The question is at which pressure the change in volume per atom of MnFe6Co (Pmm2) reaches -1.201 %, within 0.200 %. Calculations with PBEsol in GPAW 26.7.0 are used to answer it. Calculations could be carried out only at the following settings: 4, 8, 12 and 16 GPa.

The initial run at 8 GPa returned -2.351 %. The value falls short of the target, and one run alone does not indicate the direction. A second run at 12 GPa gave -3.420 %. According to a linear estimate based on the last two runs, the target lies at about 3.7 GPa. The nearest possible setting is 4 GPa, and it gave -1.210 %. The result agrees with the target of -1.201 % within the tolerance, so no further runs are needed. The search took three runs.